# Looking through crystals of two elements for a suitable effective electron mass

There are 8 crystals of two elements to choose from, and the one wanted has an effective electron mass of 0.29 mₑ, to within 0.01 mₑ. Its effective electron mass is found by calculations with WC in GPAW 26.7.0, done for one candidate after another.

The following table shows the band gap of the candidates, which is known from earlier calculations.

<table>
<tr><th>candidate</th><th>structure</th><th>band gap (eV)</th></tr>
<tr><td>BP</td><td>wurtzite</td><td>0.867</td></tr>
<tr><td>K3Sb</td><td>Fm-3m</td><td>0.862</td></tr>
<tr><td>BP</td><td>zinc blende</td><td>1.148</td></tr>
<tr><td>BaSe</td><td>CsCl type</td><td>1.041</td></tr>
<tr><td>GeO2</td><td>P4_12_12</td><td>3.231</td></tr>
<tr><td>Mg2C</td><td>antifluorite</td><td>0.707</td></tr>
<tr><td>NaN3</td><td>R-3m</td><td>4.074</td></tr>
<tr><td>SiC</td><td>wurtzite</td><td>2.158</td></tr>
</table>

Previous results for crystals of two elements indicate that the effective electron mass is mostly larger where the band gap is larger. This relation guided the search.

For the first candidate, K3Sb, the calculated effective electron mass is 0.12 mₑ.

The result lies below the target, so BaSe is tried next, as its band gap is larger (1.041 eV). It gives 0.29 mₑ.

This result is close enough to the target of 0.29 mₑ, so the search ends with this crystal after two runs.